The question is at which biaxial strain in the (0001) plane the minimum direct gap of SiSn (P3m1) reaches 0.372 eV, within 0.010 eV. Calculations with PBE in VASP provide the answer. Calculations are available only at -1.5, -1, -0.5 and 0 %, so the search is confined to these settings.

The first calculation, at 0 %, gives 0.197 eV. With the first run placed at one end of the range of settings and its result too low, the remaining candidates all lay on one side, and the following run, at -1 %, gave 0.330 eV. The straight line connecting the two latest results crosses the target at about -1.32 %, and the nearest available choice, -1.5 %, gives 0.398 eV. No available setting meets the target of 0.372 eV within the tolerance. It falls between the results of the adjacent settings -1.5 % and -1 %, of which -1.5 % comes closest with 0.398 eV. Linear interpolation between them places the target at roughly -1.31 %.